Using CP2K and LDA, the surface energy of 9 films with (0001) faces is calculated one candidate at a time until a value of 1.451 J/m² within 0.050 J/m² is found. Values of mean nearest-neighbour distance from earlier calculations are available for all candidates. They are given below.

| candidate | crystal structure | film | mean nearest-neighbour distance (Å) |
|---|---|---|---|
| Al2S3(0001) | R-3c | 5.4 Å | 2.2199 |
| Cu2Sn3(0001) | P6_3/mmc | 12.6 Å | 2.6014 |
| B6P(0001) | R-3m | 7.9 Å | 1.7121 |
| Y2O3(0001) | R-3c | 5.0 Å | 2.0784 |
| Te(0001) | P3_121 | 9.9 Å | 2.8193 |
| AlCoO3(0001) | R-3 | 8.6 Å | 1.7975 |
| Sb(0001) | R-3m | 18.4 Å | 2.9016 |
| Y(0001) | hcp | 8.4 Å | 3.3875 |
| Al(0001) | P6_3/mmc | 4.7 Å | 2.7898 |

Among films with (0001) faces, a larger mean nearest-neighbour distance has mostly gone with a lower surface energy in earlier results. The choice of candidate is guided by this. The surface energy of Sb(0001), taken first, comes out as 0.327 J/m². As the last value lies below the target, Al2S3(0001), with a smaller mean nearest-neighbour distance of 2.2199 Å, follows. It yields 0.648 J/m². A smaller mean nearest-neighbour distance is sought because the last value is too low. The candidate AlCoO3(0001) (1.7975 Å) is taken and gives 1.854 J/m². By linear estimate, the target corresponds to a mean nearest-neighbour distance of about 1.9387 Å. The next candidate is therefore Y2O3(0001), whose mean nearest-neighbour distance is 2.0784 Å. It gives 1.655 J/m². No crystal was found. The mean nearest-neighbour distance sought was narrowed to the range from 2.0784 Å to 2.2199 Å by the results and the guiding rule, and no untried candidate falls within it. The closest value, 1.655 J/m², was recorded for Y2O3(0001).